Using PBE+D3(BJ) in GPAW, the biaxial strain in the (0001) plane was adjusted from run to run to bring the strain normal to the plane of HfReSe2S2 (P-6m2) to −0.25 %, within 0.06 %. The available settings are limited to -2.4, -1.2, +1.2 and +2.4 %.

A first calculation at −1.2 % returns 0.22 %. The current value is too high, and a crystal that is stretched in a plane usually gets thinner across it. The search therefore continued with +2.4 %, which produced −0.64 %. The last two runs, joined by a straight line, point to about +0.8 %. Taking the nearest available setting, +1.2 %, gives −0.29 %. The value is accepted, being within the tolerance, and the search ends.